Calculations with LDA in CP2K 2026.2 are used to find which of 13 crystals of four elements has a maximum zone-centre phonon frequency without LO shift of 624 cm⁻¹. Candidates are taken one by one, and a deviation of up to 20 cm⁻¹ is accepted. For each candidate, the mean nearest-neighbour distance is already known from previous calculations. The table lists these values.

```
candidate     structure  mean nearest-neighbour distance (Å)
AlCuBr2Cl2           Cm                               2.3887
AlGaB2As4         P-42m                               2.1934
ScZnInO4            R3m                               2.0110
Ga2InBi2P         I-4m2                               2.5921
Bi2Sb4Te3Se6       C2/m                               2.8749
Rb2Ca2SbAs         P4mm                               3.1473
YSc2InN4          I-4m2                               2.2189
GaIn2Bi2P         I-4m2                               2.6441
GaTlCu2S4           I-4                               2.2936
AlBBiAs            P3m1                               2.2547
GaSbTe2Se           R3m                               2.8249
Al2GaSbAs2         P3m1                               2.4678
BiSbTeSe2           R3m                               2.8972
```

The search relies on a trend seen in earlier results for crystals of four elements. Those with a larger mean nearest-neighbour distance mostly have a lower maximum zone-centre phonon frequency without LO shift.

For a start, Ga2InBi2P is taken. Its maximum zone-centre phonon frequency without LO shift is 293 cm⁻¹. The result is below the target. A crystal with a smaller mean nearest-neighbour distance is next, ScZnInO4 at 2.0110 Å, and it gives 643 cm⁻¹. That settles it: this is the crystal that was looked for.